Goal: find the pressure at which CrI3 (BiI3 type) has a density of 5.64 g/cm³, give or take 0.02 g/cm³. Method: PBE+D3(BJ) in the unnamed plane-wave code. The settings we could run are 0, 0.3, 0.7 and 1.5 GPa. Nothing in between was computed.

Starting point 0 GPa, result 5.50 g/cm³. Pressure raises the density. Given that the value is too low, 0.7 GPa is the sensible next setting, and it gives 5.70 g/cm³.

A straight line through the last two runs reaches the target at about 0.49 GPa. The nearest available setting is 0.3 GPa, which gives 5.59 g/cm³. Between 0.3 GPa and 0.7 GPa there is no other setting, and the target of 5.64 g/cm³ sits between their results. Neither is within the tolerance. The nearer one is 0.3 GPa, giving 5.59 g/cm³. Drawing a straight line between the two gives about 0.48 GPa for the target.